### Strain along [010] under uniaxial stress as a control parameter for the transverse strain of ZrTa2W3C6 (Cm)

Calculations with PET-OMat-S in UPET 0.3.1 are used to find the strain along [010] under uniaxial stress at which the transverse strain of ZrTa2W3C6 (Cm) is 0.45 %, within 0.05 %. Calculations can be carried out only at -1.6, -0.8, +0.8 and +1.6 %.

The search begins at -0.8 %, where the value is 0.23 %. The current value is too low. It is known that a crystal that is stretched in one direction usually shrinks across it. The search therefore moves to -1.6 %, which yields 0.48 %. With this result inside the tolerance, the search ends.